Calculations with rigid-ion Morse in LAMMPS determine at which biaxial strain in the (001) plane the volume per atom of SiGe3O8 (Immm) reaches 8.943 Å³ within 0.040 Å³. Runs exist for -3, -1.5, 0, +1.5 and +3 % and for no other setting.

We start at 0 %, which gives 9.147 Å³. -3 % is chosen next because the value is too high and stretching a crystal usually gives it more volume. It gives 8.766 Å³.

A straight line through the last two runs reaches the target at about -1.6 %. The nearest available setting, -1.5 %, gives 8.954 Å³. This is within tolerance: -1.5 % gives 8.954 Å³, found in three runs.